At which pressure does the band gap of SrMgH4 (Cmc2_1) come to 2.58 eV, within a tolerance of 0.02 eV? To answer this, a series of PBE calculations was run in SIESTA 5.4.2. Calculations are available only at 0, 2, 4 and 6 GPa, so the answer can be given only in terms of these settings.

Starting at 0 GPa, the first run returns 2.84 eV.

With the first run at one end of the range producing a value that was too high, only settings lying on one side were left to examine. Of these, 4 GPa came next, and the result was 2.58 eV.

With this value inside the tolerance, the search is complete, having taken two runs in total.